Calculations with GFN1-xTB in tblite are used to find at which pressure the density of Si7Ge2Sn7 (P3m1) comes to 4.684 g/cm³, within 0.010 g/cm³. Runs could be performed at 0, 1, 2, 3 and 4 GPa and at no other settings.

At 0 GPa, the first run yields 4.528 g/cm³.

Here the value was too low, and pressure raises the density. The next setting chosen on that basis was 2 GPa, giving 4.690 g/cm³.

The result falls within the tolerance, which concluded the search.